# Matching a wanted minimum direct gap within sheets that contain selenium

The minimum direct gap of 11 sheets that contain selenium is to be calculated with rev-vdW-DF2 in VASP 6.6.1, one candidate at a time, until one meets 0.93 eV within 0.05 eV.

The mean nearest-neighbour distance of each candidate is known from earlier calculations and is listed in the following table.

```
candidate            form  mean nearest-neighbour distance (Å)
Mg2Al2Se5    single layer                                2.475
Ge6Sn2Se5S3      2 layers                                2.542
Pt4Se7S          2 layers                                2.488
ScSb3Te2Se4  single layer                                2.816
PbBi2Se4         2 layers                                2.955
PdSeO3       single layer                                1.800
Ge3SnSe4         2 layers                                2.594
BiSb3Te5Se       2 layers                                2.977
W2MoSe2S4    single layer                                2.437
AgBiP2Se6        2 layers                                2.350
AlInTeSe     single layer                                2.678
```

Among sheets that contain selenium, a larger mean nearest-neighbour distance has mostly gone with a smaller minimum direct gap in earlier results, which helped direct the search.

The first calculation, for AgBiP2Se6, yields 1.33 eV. With the result too high, the search moves to Ge6Sn2Se5S3, whose mean nearest-neighbour distance of 2.542 Å is larger, and obtains 0.94 eV. Its value matches the target of 0.93 eV within the tolerance, so this crystal is the one the search was looking for.